Using PBEsol+D3(BJ) in GPAW 26.7.0, we calculate the minimum direct gap of 11 crystals of space group R3m one after the other until one of them comes within 0.04 eV of 1.73 eV. Below are the candidates together with their known mean atomic mass.

```
candidate  mean atomic mass (u)
GaAlAs2                      62
Mg2PCl                       29
MgSiN2                       20
MgZnO2                       30
AlInP2                       51
Zn2TeSe                      84
AlInAsP                      62
GaSe                         74
GaInS2                       62
AlCdAsSe                     73
AlBP2                        25
```

In crystals of space group R3m, as earlier results show, the minimum direct gap mostly decreases as the mean atomic mass becomes higher. This served as our guide in the search.

1. Our first candidate, AlInAsP, gives a minimum direct gap of 1.34 eV.
2. The last result falls short, so we go to AlInP2, where the mean atomic mass is lower (51 u). The calculation gives 1.70 eV.

This is within the tolerance of the target value, so this crystal is the one we wanted and no further candidates need to be checked.